**Finding a crystal with a wanted product of resistivity and mean free path among crystals of two elements**

Among 11 crystals of two elements, one with a product of resistivity and mean free path of 12.08 ×10⁻¹⁶ Ω m², within 0.20 ×10⁻¹⁶ Ω m², is sought. Candidates are calculated one at a time with r2SCAN in the unnamed plane-wave code. The structures used here had earlier been relaxed with PBEsol.

Earlier calculations give the Fermi velocity of each candidate, as listed below.

```
candidate         mean Fermi velocity (×10⁵ m/s)
HfCl2 (fluorite)                            1.95
TiH2 (fluorite)                             2.01
YTe (WC type)                               2.81
InPd (CsCl type)                           11.36
ZnCd (Fd-3m)                               16.10
RbSe2 (I4/mmm)                              2.90
ScZn (Fd-3m)                                2.08
ZnAu (CsCl type)                           15.91
VAl2 (P6/mmm)                               2.45
LaZn (CsCl type)                            4.52
TiGa (CsCl type)                            3.00
```

Earlier results for crystals of two elements link Fermi velocity and product of resistivity and mean free path: where the Fermi velocity is higher, the product of resistivity and mean free path is mostly smaller. This rule guides the search.

TiH2 comes first. Its product of resistivity and mean free path is 10.72 ×10⁻¹⁶ Ω m². The result is too low. Next is HfCl2, whose Fermi velocity is lower at 1.95 ×10⁵ m/s, and it gives 12.16 ×10⁻¹⁶ Ω m². This crystal is the one that was looked for, so the search ends here.